Which biaxial strain in the (100) plane brings the strain normal to the plane of Al3InP4 (Amm2) to 1.538 %? We accept anything within 0.100 %. To find out, we run PBEsol in GPAW. There are runs at -2, -1, +1 and +2 %. Those are the only settings we can use.

First try: +2 %. That gives −1.257 %. Right now we are too low. From physics, a crystal that is stretched in a plane usually gets thinner across it. So the next run should use −1 %. That run gives 0.715 %. Use the last two points for a linear estimate. That gives about −2.3 %. The available setting nearest to it is −2 %, with 1.488 %. This meets the target 1.538 % within the tolerance. No more runs are needed.